Among 14 crystals that contain vanadium, a crystal is sought whose formation energy lies within 0.100 eV/atom of −0.689 eV/atom. The formation energy is obtained candidate by candidate from PBE calculations in VASP 6.6.1.

The search can draw on the mean atomic mass, which is known for each candidate and listed below.

```
candidate,structure,mean atomic mass (u)
V2GaN,P6_3/mmc,46.4
Er4V4In7,I4/mmm,111.8
V4Al11Ag,P4mm,38.0
ZrV6Sb6,P6/mmm,86.7
TiVW2N2,C222_1,82.4
Li2VOsO6,R3,35.1
Hf3V2In4Ru2,Pbam,118.1
ScV5Ge5,C2/m,60.3
VGe2SbO6,Amm2,41.4
Ti2NbVS8,Pmmm,41.3
V4PdAs,P4/mcc,64.2
NbVO4,Imm2,34.6
YVFe11,Imm2,58.0
HfTiVMoO8,P2,41.8
```

Among crystals that contain vanadium, earlier results indicate that a higher mean atomic mass mostly goes with a higher formation energy. The selection of candidates is guided accordingly.

1. The first candidate is Er4V4In7, whose formation energy comes out as −0.083 eV/atom.
2. As the value is too high, the search moved to a lower mean atomic mass, taking ZrV6Sb6 (86.7 u). The outcome was −0.199 eV/atom.
3. The last result is too high, so a crystal with a lower mean atomic mass was taken next: V4PdAs, with a mean atomic mass of 64.2 u. It gave −0.059 eV/atom.
4. The outcome for V4PdAs departs from the rule of thumb, as it moved away from the target. This shows that mean atomic mass alone does not decide the matter. The search goes on. Because the result is too high, a candidate with a lower mean atomic mass followed, namely HfTiVMoO8 with 41.8 u. The calculated value is −2.644 eV/atom.
5. A linear estimate from the last two results suggests a mean atomic mass of roughly 58.7 u. The closest remaining candidate is YVFe11, with 58.0 u, whose calculation yielded −0.063 eV/atom.
6. Since the value exceeds the target, the next candidate was chosen with a lower mean atomic mass. This is V2GaN, at 46.4 u, and the result was −0.783 eV/atom.

As this agrees with the target of −0.689 eV/atom, the crystal in question is the one sought, found after six runs.